Goal: pick, from 14 crystals that contain ruthenium, a crystal with a density of states near the Fermi level of 0.13 states/eV per atom within 0.02 states/eV per atom. The density of states near the Fermi level comes from r2SCAN runs in the unnamed plane-wave code, one candidate at a time. The structures are relaxed with PBE first and then used as they are. Each candidate's mean atomic mass is already known and appears below.

```
candidate   structure  mean atomic mass (u)
Ni2RuSi6         Immm                    43
TiNbAl2Ru4       R-3m                    75
RuMoN2           R-3m                    56
Al2CoRu        P4/mmm                    53
HfRuPb2O6      P4/mmm                    79
Sr2TiRuO6      P4/mmm                    42
Ru2SbP         Pmn2_1                    89
CdRuAsP           R3m                    80
MnCoRu2          Imm2                    79
SrRuO3         I4/mcm                    47
ZrNb2Ru2N5       Imm2                    55
Zr3RuW2Si3       Amm2                    92
Ni3Ru3P4         Pmm2                    60
RuBiO3            R3c                    72
```

Earlier results for crystals that contain ruthenium show that a higher mean atomic mass mostly goes with a higher density of states near the Fermi level. This guides the choice of the next candidate. Starting with Ru2SbP, we obtain 0.50 states/eV per atom. Above target. Next comes Ni3Ru3P4, with a lower mean atomic mass (60 u), and the result is 0.37 states/eV per atom. Too high. The next choice is Sr2TiRuO6, with a lower mean atomic mass of 42 u, and it returns 0.13 states/eV per atom. That value meets the target, which identifies this crystal and ends the search.